The aim is to find which of 11 crystals of three elements has a mean nearest-neighbour distance of 2.444 Å, to within 0.040 Å. The mean nearest-neighbour distance is calculated for one candidate at a time with PBEsol in the unnamed code.

The table below gives the known mean atomic mass of every candidate.

```
candidate     structure  mean atomic mass (u)
WMoSi      half-Heusler                 102.6
Ga4Te3Se3            Pm                  89.9
VAsF               Cmmm                  48.3
WSO6             P4/mmm                  39.0
SiGeO4            P-6m2                  27.5
ScInSe2             R3m                  79.4
SrSiSb               R3                  79.2
MnFeNi6          P4/mmm                  57.9
Al2CuRh          P4/mmm                  55.1
YSc4N5             C2/m                  33.9
La2Al2I        P6_3/mmc                  91.7
```

In earlier results for crystals of three elements, those with a higher mean atomic mass have mostly had a larger mean nearest-neighbour distance. This trend, which holds for crystals of three elements, is used to guide the choice. Starting with Ga4Te3Se3, the result is 2.505 Å. Too high, so ScInSe2 is chosen next for its lower mean atomic mass of 79.4 u. Its result is 2.812 Å. Against expectation, the value for ScInSe2 is further from the target, so the mean atomic mass is only part of the picture. As the result is too high, the search moves to a lower mean atomic mass, choosing MnFeNi6 (57.9 u). This gives 2.462 Å. This is the crystal being sought, so the search ends here.